The aim here is to find the biaxial strain in its plane that gives W2Mo2Te4Se3S (single layer) a band gap of 1.276 eV, within 0.010 eV. I ran the calculations with r2SCAN in VASP 6.6.1. The available settings are 0, +0.5, +1 and +1.5 %. No runs are possible between or beyond these values.

I began with a run at 0 % and got 1.374 eV. Starting from the extreme setting gave a result above the target, so there was only one direction left to go. I moved to +0.5 %, and the result was 1.279 eV. Since this lies within the tolerance, no further runs were needed. The search took two runs in total.